At what biaxial strain in the (001) plane does the minimum direct gap of ZrSn2S6 (C2/m) come to 1.14 eV, give or take 0.02 eV? This search answers the question with rev-vdW-DF2 calculations run in Quantum ESPRESSO. Runs are available at -2.25, -1.5, -0.75 and 0 % and at no other settings.

We begin at 0 % and obtain 0.78 eV. With the starting setting at the edge of what is available and its result below the target, the search can only proceed in one direction. It moves to -1.5 %, where the calculation returns 1.03 eV. A straight line through the last two runs reaches the target at about -2.16 %. The nearest available setting is -2.25 %, which gives 1.13 eV. With this result inside the tolerance, we stop after three runs.